Our task is to locate the thickness of a film with (110) faces that brings the density of states near the Fermi level of MnCo (CsCl type) to 1.222 states/eV per atom, within 0.003 states/eV per atom, by means of PBEsol calculations in Quantum ESPRESSO 7.5. The admissible settings for a run are 4, 6, 7.9 and 9.9 Å. No other values can be treated.

The first run, at 7.9 Å, gives 1.214 states/eV per atom. This value is too low. One run alone cannot show which way to go, so we next calculate at 4 Å, with the result 1.607 states/eV per atom. The results at 4 Å and 7.9 Å lie on either side of the target, so we choose 6 Å, which lies between them. This gives 1.222 states/eV per atom. The result is within the tolerance, so the target of 1.222 states/eV per atom is met and no further runs are needed.

The following table gathers the runs just described, arranged in the order in which they were performed.

```
thickness (Å)	DOS within 0.2 eV of the Fermi level (states/eV per atom)
7.9	1.214
4	1.607
6	1.222
```